To find the biaxial strain in the (010) plane that gives SnSiO4 (C2) a density of 3.324 g/cm³ within 0.010 g/cm³, I ran a series of MACE-MPA-0+D3(BJ) calculations with MACE. Only a fixed set of settings could be run, namely -2.4, -1.2, 0, +1.2 and +2.4 %.

My first calculation was made at 0 % and gave 3.263 g/cm³. It is known that stretching a crystal usually lowers its density. Because the current value was too low, this pointed to -2.4 % as the next setting, and the run there gave 3.388 g/cm³. According to a linear estimate, the target lies at about -1.2 %. The run at -1.2 %, as close to this as the settings allow, gave 3.324 g/cm³. The result meets the target of 3.324 g/cm³ within the tolerance, which ended the search after three runs.